Which of 11 point defects in crystals that contain gallium has a maximum gap near the Fermi level of 2.214 eV, within a tolerance of 0.100 eV? To answer this, the maximum gap near the Fermi level is computed for each candidate in turn with r2SCAN in the unnamed code.

For each candidate the distance to the site's neighbours is known from prior calculations, as set out below.

```
candidate,crystal structure,defect,mean distance to neighbours (Å)
Zn2GaAgSe4,I-42m,"Pb-doped, cell of 32 atoms",2.7716
AlGaBi2O6,R3,"Mg-doped, cell of 40 atoms",2.2197
Ga2S3,P6_1,"Se-doped, cell of 30 atoms",2.4273
AlGaInAs3,Cm,"Pb-doped, cell of 36 atoms",2.7573
ScGaSiGeO7,P1,"Sn-doped, cell of 44 atoms",1.9852
Ga3InAs4,Amm2,"Sn-doped, cell of 32 atoms",2.6118
Al4GaInN6,Cm,"C-doped, cell of 48 atoms",2.0009
AlGa3P4,P-4m2,"Sb-doped, cell of 32 atoms",2.5538
GaInCuAgSe4,I-4,"Hg-doped, cell of 32 atoms",2.6650
ScGa5N6,R3,"P-doped, cell of 24 atoms",2.2532
Al2GaAsP2,I-4m2,5.56% Pb,2.6759
```

For point defects in crystals that contain gallium, the maximum gap near the Fermi level has been found in most cases to decrease as the distance to the site's neighbours increases, which informs the selection of the next candidate.

1. Starting with Sn-doped Ga3InAs4, the calculated maximum gap near the Fermi level amounts to 0.372 eV.
2. Because this value is below the target, the next calculation concerns Mg-doped AlGaBi2O6, whose distance to the site's neighbours is smaller, at 2.2197 Å. It returns 3.727 eV.
3. According to a straight line through the two most recent results, the target corresponds to a distance to the site's neighbours of about 2.3965 Å. The candidate closest to this value is Se-doped Ga2S3, with 2.4273 Å, and it produces 2.274 eV.

This crystal is therefore the one sought, and the search concludes.